## Dependence of the mean nearest-neighbour distance of ZnS (wurtzite) on share of Zn replaced by Cd

For ZnS (wurtzite), the share of Zn replaced by Cd yielding a mean nearest-neighbour distance of 2.5281 Å to within 0.0100 Å is sought. PBEsol calculations with VASP are used for this purpose. The accessible settings were limited to 0, 33.3, 66.7, 83.3 and 100 %, and no intermediate values were considered.

An initial run at 83.3 % yields 2.4398 Å. A value below the target is obtained, so a second point is required to establish the trend. At 33.3 %, 2.3551 Å results. Since the previous step increased the deviation, a run on the opposite side, at 100 %, is performed and gives 2.5249 Å. This result is within the tolerance, so the search was concluded.

The calculations described above are collected below, ordered as they were performed.

```
share replaced (%),mean nearest-neighbour distance (Å)
83.3,2.4398
33.3,2.3551
100,2.5249
```